The estimated Vickers hardness of crystals that contain phosphorus and the search for a target value

Among 12 crystals that contain phosphorus, one with an estimated Vickers hardness of 5.6 GPa, within 0.3 GPa, is sought. Candidates are calculated one at a time with PET-OMAD-S in UPET 0.3.1.

The following values of volume per atom for the candidates come from earlier calculations.

| candidate | volume per atom (Å³) |
|---|---|
| Ga4Sb3P (Pmm2) | 26.12 |
| InBSbP (R3m) | 21.44 |
| AlGa3Sb3P (Pm) | 26.35 |
| Al3As2P (Cc) | 22.03 |
| Si2BP (I-42d) | 15.04 |
| AlGa3P4 (P3m1) | 20.21 |
| Ga2In5P7 (R3m) | 23.89 |
| Al3In2Sb2P3 (Cm) | 25.59 |
| Al3Ga3Sb5P (Cm) | 27.20 |
| In7As2P5 (C2) | 26.17 |
| In4AsPN2 (P-42m) | 20.61 |
| GaB3P4 (P-43m) | 13.48 |

The choice rests on earlier results for crystals that contain phosphorus, in which a larger volume per atom mostly comes with a lower estimated Vickers hardness.

Calculated first, Ga4Sb3P gives an estimated Vickers hardness of 4.5 GPa. The value falls short, so the next candidate has a smaller volume per atom: Ga2In5P7 (23.89 Å³), giving 5.0 GPa. By a straight line through the last two results, the target lies at a volume per atom of roughly 21.21 Å³. Next is InBSbP (21.44 Å³), with a result of 6.4 GPa. Linear estimate from the last two results: a volume per atom of about 22.84 Å³. The closest remaining candidate is Al3As2P, at 22.03 Å³, giving 5.7 GPa. Its result matches the target of 5.6 GPa within the tolerance, and the search stops after four runs.